## Which biaxial strain in the (0001) plane brings the volume per atom of W2Mo2TeS7 (P3m1) to a set value?

The task is to find the biaxial strain in the (0001) plane at which W2Mo2TeS7 (P3m1) has a volume per atom of 18.785 Å³, within 0.030 Å³. Calculations with PBE+D3(BJ) in VASP provide the answer. For this task, you pick your runs from 0, +0.75, +1.5 and +2.25 % and from nothing else.

You start at 0 % and obtain 18.094 Å³. So far the result is too low. We know that stretching a crystal usually gives it more volume. This tells us which side to search, and the next run uses +0.75 %, which gives 18.320 Å³.

Drawing a straight line through the last two results puts the target near +2.29 %. The run at +2.25 %, the nearest setting, gives 18.778 Å³. At +2.25 % the result, 18.778 Å³, lies within the tolerance. This takes three runs in total.